**Target film height of Cu2WSe2S2 (single layer): search over the biaxial strain in its plane**

This search seeks the biaxial strain in its plane for which the film height of Cu2WSe2S2 (single layer) equals 2.79 Å within 0.01 Å. All runs are SevenNet-l3i5 calculations in SevenNet. Only the settings -1.6, -0.8, 0, +0.8 and +1.6 % are available for calculation.

At +1.6 %, the first run yields 2.69 Å. A value that is too low at the end of the range leaves only one direction open. This was the case for the first run. The next run used +0.8 %. The calculation gave 2.72 Å. A linear estimate gives about -1.07 %. The nearest setting that can be used is -0.8 %. It gives 2.78 Å. The target is met within the tolerance. The search ends with this run.